The task is to find the biaxial strain in the (0001) plane that brings the maximum zone-centre phonon frequency without LO shift of In2AsP (R3m) to 311.5 cm⁻¹, within 0.6 cm⁻¹. Each run is a PBEsol calculation in GPAW. Only the settings -2, -1, 0, +1 and +2 % are open to us.

At 0 %, the first run yields 304.0 cm⁻¹. We are below the target. To learn the direction, a second run is needed. At +1 % it gives 300.3 cm⁻¹. By a linear estimate, the target lies at about -2.0 %. The nearest setting available is -2 %, which yields 311.1 cm⁻¹. This meets the target within the tolerance. The search took three runs.